### Screening crystals that contain lead by minimum direct gap

We set out to find which of 10 crystals that contain lead has a minimum direct gap of 0.606 eV, within 0.090 eV, calculating the minimum direct gap with PBEsol in VASP 6.6.1 for one candidate at a time.

Previous calculations provide the volume per atom for all candidates, which are summarised in the table that follows.

| candidate | structure | volume per atom (Å³) |
|---|---|---|
| ScPbSe2I | I-4m2 | 33.8 |
| BeCd2PbSe4 | Pmm2 | 26.4 |
| Pb2SeS | Pmn2_1 | 27.1 |
| SrZrTiPbO6 | P4mm | 13.2 |
| Pb2TeO5 | C2/c | 14.7 |
| BaSnPbO4 | Cmc2_1 | 15.9 |
| Rb2SnPbI6 | P4/mmm | 47.4 |
| LaTa3Pb3O12 | R3m | 13.1 |
| Cd2PbSeS2 | P3m1 | 28.6 |
| Si2PbN4 | Cc | 11.8 |

The selection was guided by the trend seen earlier for crystals that contain lead, in which a larger volume per atom mostly comes with a smaller minimum direct gap.

1. Our starting point was BeCd2PbSe4, for which the calculation gave 1.100 eV.
2. Since the value lay above the target, the next candidate was ScPbSe2I, which has a larger volume per atom of 33.8 Å³, and its calculation returned 1.085 eV.
3. The result was too high. We therefore chose a candidate with a larger volume per atom, Rb2SnPbI6 with 47.4 Å³, and obtained 0.559 eV.

With this result the sought crystal had been found, and no further candidates were examined.